The aim is to find the biaxial strain in the (100) plane at which the density of Sc2AlN3 (C2/c) reaches 4.24 g/cm³, to within 0.01 g/cm³. This is determined from calculations with PBEsol in GPAW 26.7.0. Results can only be obtained for 0, +0.5, +1 and +1.5 %.

At 0 %, the first calculation gives 4.27 g/cm³. At this stage the result is too high. It is known that stretching a crystal usually lowers its density, so the search moved to +0.5 %, which gave 4.24 g/cm³. The result is within the tolerance, and no further runs are needed.